The aim is to find, among 13 crystals that contain aluminium, a crystal whose band gap equals 1.610 eV to within 0.200 eV. Candidates are evaluated successively by PBE0@PBE calculations with GPAW. The crystal structures were relaxed beforehand with PBE. The following table gives the known mean atomic mass for all candidates.

| candidate | structure | mean atomic mass (u) |
|---|---|---|
| AlGaO3 | Cm | 28.94 |
| AlN | wurtzite | 20.49 |
| AlPO4 | I-4 | 20.33 |
| YTaNbAlO8 | P2 | 43.14 |
| Al5SbP4 | Imm2 | 38.06 |
| AlGa3P4 | P-43m | 45.01 |
| Al2GaBN4 | P3m1 | 23.82 |
| AlIn3As2P2 | Pm | 72.90 |
| AlGaSbP | I2_12_12_1 | 62.36 |
| YAl3N4 | Cm | 28.23 |
| Li2Al3AgO6 | C2/m | 24.89 |
| Al3SbAsP | P3m1 | 51.43 |
| LuAlSe3 | C2/m | 87.77 |

Within crystals that contain aluminium, a higher mean atomic mass has mostly been found together with a smaller band gap in previous results, and this observation informs which candidate is examined next. We begin with Li2Al3AgO6, for which the band gap comes out as 4.856 eV. The value lies above the target. The next candidate, AlGaSbP, has a higher mean atomic mass of 62.36 u and gives 1.646 eV. This crystal is therefore the one sought, and the search ends after two runs.